At what thickness of a film with (010) faces does the band gap of KCSN (Pbcm) reach 4.055 eV, within 0.010 eV? Calculations with PBEsol in GPAW 26.7.0 were used to find out. Bear in mind that we can only look at 6.6, 9.9, 13.1 and 16.4 Å, since those are the settings for which runs can be done here.

A first calculation at 9.9 Å yields 4.156 eV. The value is above the target. With only one point the direction is not yet known, so we tried 16.4 Å next and got 4.024 eV.

With the target bracketed by 9.9 Å and 16.4 Å, the next setting is 13.1 Å, between them. The result is 4.058 eV. This is within the tolerance of the target, so the search stops here after three runs.